### PaBa2YO6 (Fm-3m): dependence of the density on pressure

The aim is to find the pressure at which the density of PaBa2YO6 (Fm-3m) equals 6.89 g/cm³ to within 0.02 g/cm³. Calculations were performed with PET-MAD-S 1.6 in UPET. Calculations are available only at 0, 2.5, 5 and 10 GPa.

At 0 GPa, the first calculation yields 6.74 g/cm³. It is known that pressure raises the density. As the value so far is too low, the next run used 5 GPa and yielded 7.00 g/cm³. From a straight line through the previous two runs, the target is expected at about 2.9 GPa. The next run was therefore made at 2.5 GPa and gives 6.88 g/cm³. With this result inside the tolerance, the search is complete. It required three runs.